This brief records a search for the pressure that brings the volume per atom of Pd (fcc) to 14.19 Å³, to within 0.02 Å³, using PBEsol as implemented in VASP. Calculations are available only at the following settings: 0, 2.5, 5 and 7.5 GPa.

Starting at 0 GPa, the value obtained is 14.53 Å³. At this stage the result is too high. It is known that pressure lowers the volume per atom. The search therefore moves to 5 GPa, where the value is 14.20 Å³. This meets the target within the tolerance. The search concludes after two runs.